## Pressure needed for a chosen mean nearest-neighbour distance in TaNbRu2 (I4/mmm)

Target: a mean nearest-neighbour distance of 2.745 Å for TaNbRu2 (I4/mmm), within 0.002 Å. I vary the pressure and calculate with PBE, using VASP. Only 0, 2.5, 5, 7.5 and 10 GPa can be computed, so I stay with those.

I start at 10 GPa. It gives 2.721 Å. So far the result is too low. I know that pressure usually brings the atoms closer together. That points to 5 GPa, and there I got 2.737 Å. The last two points, joined by a straight line, put the target near 2.5 GPa. Closest available: 2.5 GPa. It gives 2.746 Å. That meets the target: 2.5 GPa, with 2.746 Å.